The task is to find, among 12 crystals that contain calcium, the one with a shear modulus of 22.3 GPa within 3.0 GPa. Calculations with MACE-MPA-0 in MACE 0.3.16 treat the candidates one by one.

Each candidate already has a calculated volume per atom from earlier work, listed here:

| candidate | volume per atom (Å³) |
|---|---|
| BaCaO2 (P-6m2) | 17.822 |
| CaMg3CdO5 (Imm2) | 11.455 |
| CaLa2TiO6 (P2_1/c) | 13.814 |
| SrCa2Cu3O6 (Cmmm) | 12.567 |
| SrCa3Mg8 (P3m1) | 29.121 |
| CaZnPt3O8 (R3m) | 12.857 |
| Ca3Ru2O7 (I4/mmm) | 12.601 |
| Ca2TaAlO6 (P4/mmm) | 11.911 |
| Ca2AlSbO6 (Fm-3m) | 11.643 |
| Ca12SiSn3O4 (Im-3m) | 22.762 |
| Ca6SiCO2 (Fm-3m) | 20.465 |
| BaCa2Bi2 (Cmc2_1) | 38.279 |

Among crystals that contain calcium, a larger volume per atom mostly goes with a lower shear modulus, according to earlier results. The search uses this to choose candidates. The search starts with SrCa2Cu3O6, whose shear modulus comes out at 66.2 GPa. Too high. A candidate with a larger volume per atom follows, namely Ca12SiSn3O4 at 22.762 Å³, and yields 43.5 GPa. By a linear estimate, the target corresponds to a volume per atom of about 32.283 Å³. Of the candidates left, SrCa3Mg8 with 29.121 Å³ comes closest and returns 17.4 GPa. After three runs, the search stops with no crystal found. The results and the guiding rule give the wanted crystal a volume per atom between 22.762 Å³ and 29.121 Å³, yet none of the untried candidates lies there. SrCa3Mg8 comes closest, with 17.4 GPa.